Search among crystals that contain indium for a prescribed minimum direct gap

PW91 calculations in SIESTA are used to identify, among 8 crystals that contain indium, a crystal whose minimum direct gap equals 1.005 eV within 0.010 eV. One candidate is calculated at a time. The crystal structures had been relaxed beforehand with LDA. Known values of the mean atomic mass are given for all candidates in the following table.

```
candidate  structure  mean atomic mass (u)
Y3In5N8         Cmm2                    60
Ga7InAs8        P3m1                    75
Ga7InN8         P3m1                    45
Ga7InP8         P3m1                    53
In2Si2O7        C2/m                    36
In2S3           R-3c                    65
Al2InSb3        P3m1                    89
In2S3            R-3                    65
```

Among crystals that contain indium, a smaller minimum direct gap has mostly been found together with a higher mean atomic mass in earlier work. The selection is guided accordingly.

Calculation of the first candidate, Ga7InN8, gives 1.067 eV.

The value exceeds the target, so a candidate with a higher mean atomic mass is chosen. For Ga7InP8 (53 u), 0.999 eV is obtained.

The target of 1.005 eV is thus met by this crystal, and no further candidates were examined.